Crystals of space group Pmmn screened by longitudinal speed of sound

Which of 16 crystals of space group Pmmn had a longitudinal speed of sound of 7.01 km/s, to within 0.10 km/s, was determined by calculating one candidate at a time with PET-OMAD-S in UPET.

The candidates and their known values of mean atomic mass were as follows.

```
candidate  mean atomic mass (u)
Nb2O5                      38.0
ZrTiC2                     40.8
ScInN2                     46.9
CuIr                      127.9
RuC2                       41.7
MgCdO2                     42.2
HfTiN2                     63.6
AlCu                       45.3
Ag2PdSn                   110.2
AlNi                       42.8
Al4CuIr                    60.6
ZrHfN2                     74.4
YScN2                      40.5
WMoSi4                     65.4
AlAg                       67.4
V2O5                       26.0
```

Since earlier results for crystals of space group Pmmn had mostly paired a higher mean atomic mass with a lower longitudinal speed of sound, this relation was used to pick the next candidate.

1. The first candidate was Ag2PdSn, with a longitudinal speed of sound of 3.85 km/s.
2. The result fell short of the target, and ScInN2, whose mean atomic mass was 46.9 u, was chosen for its lower mean atomic mass. It gave 6.96 km/s.

The search ended with ScInN2, whose result of 6.96 km/s met the target. In total, two runs were made.